Runs with PBEsol in VASP are used to find the biaxial strain in the (0001) plane at which the density of CsLuS2 (P6_3/mmc) equals 5.937 g/cm³ within 0.030 g/cm³. Calculations are available only at the following settings: -3, -1.5, 0, +1.5 and +3 %.

We start at 0 % and obtain 5.797 g/cm³. The value so far is too low. Since stretching a crystal usually lowers its density, the next run moves to -3 %, which gives 6.064 g/cm³. A straight line through the last two runs reaches the target at about -1.6 %. The nearest available setting is -1.5 %, which gives 5.927 g/cm³. Here the result meets the tolerance, and the search ends.